The question now is which of 13 crystals of four elements has a degree of spin polarisation near the Fermi level of 98.8 %, to within 3.0 %. I calculate the degree of spin polarisation near the Fermi level with PBE in CP2K, one candidate at a time. The table below lists the mean nearest-neighbour distance of every candidate, taken from earlier calculations.

```json
[
  {"candidate": "Sr2CrAgO4", "structure": "P4/mmm", "mean nearest-neighbour distance (Å)": 2.23},
  {"candidate": "LiNiAsO4", "structure": "I-4", "mean nearest-neighbour distance (Å)": 1.81},
  {"candidate": "Sr2IrS2O2", "structure": "I4/mmm", "mean nearest-neighbour distance (Å)": 2.38},
  {"candidate": "CrCu2SnS4", "structure": "I-42m", "mean nearest-neighbour distance (Å)": 2.33},
  {"candidate": "VInAsN", "structure": "P3m1", "mean nearest-neighbour distance (Å)": 2.27},
  {"candidate": "TiCo3Ni3W", "structure": "Pmm2", "mean nearest-neighbour distance (Å)": 2.52},
  {"candidate": "CaVSeO2", "structure": "Amm2", "mean nearest-neighbour distance (Å)": 2.13},
  {"candidate": "NiCuAgPt", "structure": "Pmmm", "mean nearest-neighbour distance (Å)": 2.63},
  {"candidate": "MnGaNiPt", "structure": "F-43m", "mean nearest-neighbour distance (Å)": 2.62},
  {"candidate": "Mn2ZnCdO4", "structure": "P4/mmm", "mean nearest-neighbour distance (Å)": 2.28},
  {"candidate": "Ba2CaOsO6", "structure": "Fm-3m", "mean nearest-neighbour distance (Å)": 2.18},
  {"candidate": "ZrRuPb2O6", "structure": "Pmm2", "mean nearest-neighbour distance (Å)": 2.11},
  {"candidate": "Ba2NbFeO6", "structure": "P4/mmm", "mean nearest-neighbour distance (Å)": 2.17}
]
```

I rely on a pattern seen earlier for crystals of four elements: those with a larger mean nearest-neighbour distance mostly show a lower degree of spin polarisation near the Fermi level. Starting with Sr2CrAgO4, I get 78.8 %. Since the value lies below the target, I choose a crystal with a smaller mean nearest-neighbour distance. This is ZrRuPb2O6 (2.11 Å), which gives 62.1 %. The result for ZrRuPb2O6 moved away from the target, against the rule of thumb, so the mean nearest-neighbour distance is not all that matters. I carry on with the search. Since the value lies below the target, I choose a crystal with a smaller mean nearest-neighbour distance. This is LiNiAsO4 (1.81 Å), which gives 100.0 %. That is within the tolerance, so this is the crystal I was looking for.